Finding the pressure at which CdSe (wurtzite) reaches a target band gap

For CdSe (wurtzite), the aim is to find the pressure at which the band gap comes to 0.46 eV, within 0.01 eV, using LDA calculations in CP2K. Within this work, runs are possible at 0, 1, 2 and 3 GPa and at no other settings.

First, 0 GPa is tried, giving 0.42 eV. Because the opening run already used the outermost setting and came out too low, the search could move in one direction only. The next run used 2 GPa, with the result 0.50 eV. Drawing a straight line through the last two results puts the target at about 1.0 GPa, so the next run is at 1 GPa, the nearest setting available. It gives 0.46 eV. Here the tolerance is met, and the search stops after three runs in total.

The table below lists all runs described above, in the order in which they were carried out.

```
pressure (GPa),band gap (eV)
0,0.42
2,0.50
1,0.46
```